Finding, among crystals that contain indium, a crystal that meets a required minimum direct gap

Among 11 crystals that contain indium, we look for one whose minimum direct gap comes to 1.39 eV within 0.06 eV, calculating the minimum direct gap with G0W0@PBE in VASP for one candidate after another. The geometries on which these values rest were obtained earlier by relaxation with r2SCAN. The mean atomic mass is already known for every candidate and is listed in the table below.

```
candidate          mean atomic mass (u)
YScIn2N4 (P4mm)                      52
Al3InAsP3 (Pmm2)                     45
GaIn3As2P2 (Pmm2)                    78
Ga2InAs2P (Imm2)                     73
Ga4InAs5 (I-4)                       77
AlGa2InSb4 (Pmm2)                    96
ZnInSiN3 (Cc)                        42
YIn5N6 (P-3m1)                       62
AlInP2 (P3m1)                        51
Ga3InN4 (P3m1)                       48
GaInP2 (P3m1)                        62
```

Earlier results for crystals that contain indium show that those with a higher mean atomic mass mostly have a smaller minimum direct gap. This guides the choice among the candidates.

1. A first calculation, for GaIn3As2P2, gives 0.70 eV.
2. The value is below the target, and the next candidate is therefore YIn5N6, whose mean atomic mass of 62 u is lower. Its result is 0.85 eV.
3. To raise the result, a crystal with a lower mean atomic mass is chosen, namely AlInP2 at 51 u, and it yields 2.31 eV.
4. The value is above the target, and the next candidate is therefore YScIn2N4, whose mean atomic mass of 52 u is higher. Its result is 1.35 eV.

The value lies within the tolerance, so this is the crystal the search was meant to find.